Selecting from crystals of space group Cm that contain sulfur by minimum direct gap

The minimum direct gap should be 0.869 eV, within 0.060 eV. Candidates: 10 crystals of space group Cm that contain sulfur, calculated in turn with PBEsol in VASP 6.6.1. Earlier calculations give the formation energy of each candidate:

<table>
<tr><th>candidate</th><th>formation energy (eV/atom)</th></tr>
<tr><td>Zn4SeS3</td><td>-0.7664</td></tr>
<tr><td>Li2HgSnSe3S</td><td>-0.6859</td></tr>
<tr><td>Mg10TeSe8S</td><td>-1.1857</td></tr>
<tr><td>Mg2GeS2O2</td><td>-1.5677</td></tr>
<tr><td>ZnPbS2</td><td>-0.4675</td></tr>
<tr><td>HfSn3Se2S6</td><td>-0.6431</td></tr>
<tr><td>Ge3SnS4</td><td>-0.3136</td></tr>
<tr><td>Zn2Cd2Te3S</td><td>-0.4243</td></tr>
<tr><td>Pb4TeSe2S</td><td>-0.4877</td></tr>
<tr><td>Cd4Se3S</td><td>-0.5695</td></tr>
</table>

Among crystals of space group Cm that contain sulfur, a higher formation energy has mostly gone with a smaller minimum direct gap in earlier results. The search uses this to pick candidates.

The first candidate is Zn4SeS3. Its minimum direct gap comes out as 1.778 eV.

To bring the value down, Zn2Cd2Te3S is chosen for its higher formation energy (-0.4243 eV/atom). Result: 0.480 eV.

Linear estimate: target near formation energy -0.5268 eV/atom. Pb4TeSe2S, at -0.4877 eV/atom, is closest among those left and gives 0.325 eV.

The rule of thumb fails for Pb4TeSe2S: its result moved away from the target. So formation energy is not the only factor. The search goes on. To bring the value up, HfSn3Se2S6 is chosen for its lower formation energy (-0.6431 eV/atom). Result: 0.359 eV.

Below target. Next is Li2HgSnSe3S, with a lower formation energy of -0.6859 eV/atom: 0.884 eV.

This crystal meets the target within the tolerance. The search stops here.